**PbS (P6_3/mmc): adjusting the pressure to obtain a set volume per atom**

Using PBEsol in the unnamed plane-wave code, we searched for the pressure at which the volume per atom of PbS (P6_3/mmc) came to 30.6 Å³, within 0.4 Å³. Runs were possible only at the settings -2, -1, 0, 3, 7, 15, 30, 50 and 75 GPa, so the calculations were limited to these values.

The first run, at 0 GPa, gave 31.4 Å³. At this point the value was too high. From physics, pressure lowers the volume per atom. Following this, 15 GPa was run next and gave 25.4 Å³. A linear estimate from the last two runs put the target at about 2.0 GPa. The closest setting available was 3 GPa, and the run there gave 29.6 Å³. In the end no available setting worked. The target, 30.6 Å³, was between the values from 0 GPa and 3 GPa, and both missed the tolerance. The best of these was 0 GPa at 31.4 Å³. A linear fit between the two results suggested about 1.3 GPa.